We now use the unnamed code and HSE06 to find out at what pressure the Fermi velocity of BaPbNCl (Pmm2) comes to 3.484 ×10⁵ m/s, allowing a tolerance of 0.050 ×10⁵ m/s. Each calculation has to use one of the settings listed here: 0, 1.5, 3, 4.5 and 6 GPa.

At 0 GPa, the first run comes out at 3.158 ×10⁵ m/s.

Because the first run was already at an extreme setting and came out too low, only settings in the other direction remain. We therefore move to 3 GPa, which gives 3.621 ×10⁵ m/s.

Fitting a straight line to the last two runs puts the target at about 2.1 GPa. Running at the nearest available setting, 1.5 GPa, we obtain 3.373 ×10⁵ m/s.

Between the neighbouring settings 1.5 GPa and 3 GPa, the result passes the target of 3.484 ×10⁵ m/s, yet neither lands within the tolerance. The search therefore ends without a match. The nearest result is 3.373 ×10⁵ m/s, for 1.5 GPa, and interpolating in a straight line puts the target at about 2.2 GPa.